This search identifies, among 11 crystals of space group Imm2, a crystal whose band gap equals 3.531 eV within 0.200 eV, calculating one candidate at a time (HSE06@PBE, GPAW 26.7.0). The underlying crystal structures were obtained by relaxation with r2SCAN.

Already known for all candidates is the mean atomic mass, shown below.

| candidate | mean atomic mass (u) |
|---|---|
| CsRbPdBr5Cl | 84 |
| Cd4HgTe5 | 129 |
| SrSn6N8 | 61 |
| Zn2SiH2O5 | 24 |
| HfSi2PbO8 | 47 |
| Hf2SiGeO8 | 49 |
| NaLaHf2O6 | 61 |
| Si3Ge3N8 | 30 |
| Cd5Te4Se | 115 |
| AlGa2Sb3 | 89 |
| Zr2Pb4Sb2O13 | 70 |

Among crystals of space group Imm2, a higher mean atomic mass has mostly gone with a smaller band gap in earlier results, and this guides the search. We start with Cd5Te4Se, whose band gap comes out as 1.190 eV. Since the value lies below the target, we turn to Zr2Pb4Sb2O13, whose mean atomic mass is lower at 70 u. It gives 2.538 eV. A straight line through the last two results puts the target at a mean atomic mass of about 37 u. Of the remaining candidates, Si3Ge3N8 (30 u) comes nearest and gives 3.419 eV. This crystal meets the target of 3.531 eV, ending the search after three runs.